**Adjustment of the change in volume per atom of ZnSnO2 (P4mm) by variation of pressure**

For ZnSnO2 (P4mm), the pressure was sought at which the change in volume per atom equals -5.579 % to within 0.500 %, using the unnamed plane-wave code with rVV10. Runs can be carried out at 1.5, 3, 4.5 and 6 GPa and at no other settings.

The first run, at 3 GPa, gave -9.503 %. A value below the target was obtained, and one run alone gives no direction, so 4.5 GPa was tried next, with the result -12.352 %. From a straight line through the last two points, the target is expected at approximately 0.9 GPa, so the nearest available setting, 1.5 GPa, was used next, giving -5.680 %. At 1.5 GPa, the result of -5.680 % satisfies the target of -5.579 %. In total, three runs were needed.